Estimated Vickers hardness among crystals that contain phosphorus

The question considered here is which of 11 crystals that contain phosphorus has an estimated Vickers hardness of 3.8 GPa, within 0.1 GPa. The estimated Vickers hardness is calculated for one candidate at a time with MACE-MPA-0+D3(BJ) in MACE.

Earlier calculations provide the formation energy for every candidate. These values are given in the following table.

```
candidate           formation energy (eV/atom)
In5Sb2AsP2 (R3m)                       -0.0835
Ga6AsP5 (Cm)                           -0.3995
Ga2AsP (R3m)                           -0.3606
Al3Ga2InAs4P2 (P1)                     -0.3779
In3As2P (Cmc2_1)                       -0.1948
Al4Ga2Sb3AsP2 (P1)                     -0.2666
In5Sb2As2P (Imm2)                      -0.1106
In4SbP3 (P-43m)                        -0.1086
In3AsPN (Cm)                           -0.0739
In8As5P3 (P2)                          -0.1842
In3SbP2 (Cc)                           -0.1219
```

Within crystals that contain phosphorus, earlier calculations show that a lower estimated Vickers hardness mostly accompanies a higher formation energy. Candidates are chosen with this in mind.

The search begins with In4SbP3. Its estimated Vickers hardness is calculated to be 3.5 GPa.

The value lies below the target. The search therefore turns to In3SbP2, whose formation energy of -0.1219 eV/atom is lower, and obtains 3.5 GPa.

A lower formation energy is called for, as the last value was too low. For In8As5P3, with a formation energy of -0.1842 eV/atom, the calculation gives 3.6 GPa.

Being too low, this result points to a crystal with a lower formation energy. The choice falls on In3As2P (-0.1948 eV/atom), which yields 3.8 GPa.

Its value lies within the tolerance, and this crystal is accordingly the one that was sought. The search required four runs.